The strain along [001] under uniaxial stress is sought at which the transverse strain of InHO2 (Pmn2_1) comes to 0.51 % (tolerance 0.09 %). Method: PET-OMat-S in UPET 0.3.1. The search is restricted to the settings -3, -1.5, +1.5 and +3 %.

The first run, at +1.5 %, gives -0.40 %. The current value is too low. As a crystal that is stretched in one direction usually shrinks across it, -3 % is the setting to try next. It gives 0.94 %.

Drawing a straight line through the last two results gives roughly -1.6 %. The closest setting, -1.5 %, yields 0.46 %. This is within the tolerance of the target, so the search ends.

In order, the runs were as follows.

| strain (%) | transverse strain (%) |
|---|---|
| 1.5 | -0.40 |
| -3 | 0.94 |
| -1.5 | 0.46 |